Which biaxial strain in the (100) plane brings the maximum zone-centre phonon frequency without LO shift of SiGe (Pmma) to 525.85 cm⁻¹? We accept anything within 2.00 cm⁻¹. To find out, we run Tersoff in LAMMPS 22 Jul 2025. There are runs at -2.4, -1.2, 0, +1.2 and +2.4 %. Those are the only settings we can use.

The search begins at 0 %, which gives 511.04 cm⁻¹.
This falls short. One run cannot show the direction, so we check -1.2 %. It gives 518.94 cm⁻¹.
Draw a straight line through the last two runs. It hits the target at about -2.2 %. The nearest setting we can use is -2.4 %, and it gives 526.84 cm⁻¹.
That is close enough to the target. The search took three runs.